Among 8 crystals that contain magnesium, I looked for one with an effective electron mass of 0.314 mₑ, within 0.007 mₑ. I calculated the effective electron mass with HSE06 in VASP 6.6.1, one candidate at a time. The geometries were relaxed with PBEsol in a separate step before I ran these calculations.

The table below lists the minimum direct gap of each candidate, taken from earlier calculations.

| candidate | structure | minimum direct gap (eV) |
|---|---|---|
| Mg2ZnHgTe4 | Cm | 1.8 |
| Mg2ZnCdTe4 | Cm | 2.4 |
| MgTiN2 | I-42d | 3.9 |
| MgZn3Se2S2 | Cmm2 | 3.0 |
| MgZnO2 | I-42d | 3.7 |
| Mg2GeO4 | spinel | 5.1 |
| Mg3ZnGe2O8 | R-3m | 4.2 |
| Mg2ZnPbTe4 | Cm | 2.2 |

Among crystals that contain magnesium, the earlier calculations mostly pair a larger minimum direct gap with a larger effective electron mass. I applied this rule only to crystals that contain magnesium when choosing the next candidate.

First I calculated Mg2ZnCdTe4 and got 0.164 mₑ.

To bring the value up, I turned to a crystal with a larger minimum direct gap. That was MgZnO2, at 3.7 eV, which gave 0.315 mₑ.

This crystal is the one I was looking for, so the search ends here.